## Candidate search for a given mean nearest-neighbour distance among crystals that contain carbon

Target: a mean nearest-neighbour distance of 1.6053 Å, within 0.0300 Å, among 15 crystals that contain carbon. Candidates are calculated one at a time with SevenNet-0 in SevenNet.

For each candidate the mean atomic mass is known in advance:

| candidate | structure | mean atomic mass (u) |
|---|---|---|
| HfVCN | I-4m2 | 64 |
| Nb2AlC | R-3m | 56 |
| TiMoCN | R3m | 42 |
| TiW3C2 | P6_3/mmc | 104 |
| Zr6C5N | P-3m1 | 52 |
| Co3NiC2 | Pm | 43 |
| K2La2SiC3O12 | Pm | 31 |
| Si7PbC8 | P3m1 | 31 |
| TiNb2C | R-3m | 61 |
| Si3Ge2C3 | P3m1 | 33 |
| SiCO4 | F-43m | 17 |
| Nb6C5 | C2/m | 56 |
| ZrVC2 | R-3m | 42 |
| TaNb5C3N3 | Cm | 60 |
| La6InCdC2 | P4/mmm | 108 |

The choice relies on earlier results for crystals that contain carbon: where the mean atomic mass is higher, the mean nearest-neighbour distance is mostly larger. The search begins with La6InCdC2, which gives 2.8334 Å. Too high. Next is SiCO4, with the lower mean atomic mass of 17 u, giving 1.4161 Å. That is too low. Next comes a crystal with a higher mean atomic mass: K2La2SiC3O12, at 31 u. It gives 1.6178 Å. This crystal matches the target of 1.6053 Å. The search ends after three runs.